The aim is to find the pressure at which the change in volume per atom of Y3AlO6 (R3) equals -7.02 % to within 0.30 %. I use PBEsol calculations carried out with Quantum ESPRESSO. Calculations were feasible at 3, 6, 9 and 12 GPa and at no other setting.

At 6 GPa, the first calculation yields -3.81 %. Since the result is too high and one run does not indicate the direction, I add a run at 3 GPa, which gives -1.98 %. A linear estimate from the last two points gives about 11.3 GPa. I therefore run at 12 GPa, the nearest available setting, and get -7.17 %. This is close enough to -7.02 % to meet the tolerance, and I stopped there.

The runs are summarized below in the order in which they were made.

```
pressure (GPa)  change in volume (%)
6                              -3.81
3                              -1.98
12                             -7.17
```